This search concerns Fe2Ni5Ir (I4/mmm). We want its volume per atom to come to 11.0 Å³, within 0.1 Å³, by choosing the pressure. Each setting is calculated with SevenNet-0 in SevenNet 0.13.0. Settings in between cannot be run. The allowed settings are 0, 4, 8 and 16 GPa.

The first setting tried is 0 GPa. It yields 11.5 Å³. The last result was too high. The next step follows from the fact that pressure lowers the volume per atom. We therefore try 4 GPa. The run gives 11.3 Å³. A straight line through the last two runs reaches the target at about 10.0 GPa. The nearest available setting is 8 GPa. It gives 11.0 Å³. This result matches 11.0 Å³ within the tolerance. So the search is complete.

The table below lists all runs described above, in the order in which they were made.

\begin{tabular}{lr}
\hline
pressure (GPa) & volume per atom (Å³) \\
\hline
0 & 11.5 \\
4 & 11.3 \\
8 & 11.0 \\
\hline
\end{tabular}